This section records a search for the thickness of a film with (10-10) faces at which the density of states near the Fermi level of Pd6Si2Ge (P-62m) equals 0.210 states/eV per atom to within 0.002 states/eV per atom. All runs used r2SCAN in VASP. The answer has to come from runs at 5.7, 11.3, 17 and 22.7 Å, as I cannot run at any other setting.

A first calculation at 11.3 Å gives 0.253 states/eV per atom. That is too high, and one run does not show which way to go, so I made a second run at 22.7 Å. It gives 0.204 states/eV per atom. With the target between the values at 11.3 Å and 22.7 Å, I chose 17 Å for the next run. It gives 0.209 states/eV per atom. I accepted this value, since it lies within the tolerance, and made no further runs.